Question: which of 11 crystals of space group Cmc2_1 that contain oxygen reaches a density of 5.9 g/cm³, within 0.1 g/cm³? I compute candidates one by one using PBEsol in VASP.

The mean atomic mass is already known for each candidate, as listed below.

| candidate | mean atomic mass (u) |
|---|---|
| Mg3Ge2O7 | 27.5 |
| Si2As2O | 44.4 |
| TiAl2O5 | 22.7 |
| MgSn2O3 | 51.6 |
| La3AlO6 | 54.0 |
| MnO | 35.5 |
| Li2SiO3 | 15.0 |
| Li2GeO3 | 22.4 |
| Si2N2O | 20.0 |
| MgZnCdO3 | 41.7 |
| MgCo2O3 | 31.7 |

Among crystals of space group Cmc2_1 that contain oxygen, a higher mean atomic mass has mostly gone with a higher density in earlier results. This guides which candidate I try next.

1. Starting with Li2GeO3, I obtain 3.5 g/cm³.
2. That is too low, so I turn to a crystal with a higher mean atomic mass: MgSn2O3, at 51.6 u. It gives 5.1 g/cm³.
3. Since the value falls short, I move to a higher mean atomic mass and choose La3AlO6 (54.0 u). The result is 5.9 g/cm³.

The result is close enough to 5.9 g/cm³. I take this crystal as the answer.